Calculations with PBEsol, run in VASP 6.6.1, are made one candidate at a time to find which of 11 crystals of space group Amm2 that contain sulfur reaches a longitudinal speed of sound of 4.604 km/s, within 0.040 km/s.

Below, the volume per atom of each candidate is given as found in earlier calculations.

```
candidate    volume per atom (Å³)
Mg2ZnCdSeS3                  23.0
Mg2Cd2SeS3                   24.5
ZnCd3TeSe2S                  27.2
Cd4TeSeS2                    27.8
Cd4SeS3                      25.6
ZnCd3Se3S                    25.8
Y3BiSeSO4                    17.0
Mg3ZnTeSe2S                  25.8
ZnCd2HgS4                    23.5
Zn4TeSeS2                    22.1
ZnCdHg2S4                    23.6
```

Earlier results indicate that, for crystals of space group Amm2 that contain sulfur, the longitudinal speed of sound is mostly lower where the volume per atom is larger. The choice of candidates follows this pattern.

1. For Cd4TeSeS2, the first candidate, the calculated longitudinal speed of sound is 3.700 km/s.
2. To bring the value up, the search moves to a smaller volume per atom. With 22.1 Å³, Zn4TeSeS2 is chosen, and it gives 4.588 km/s.

The result is close enough to 4.604 km/s, so this crystal is the one the search was looking for.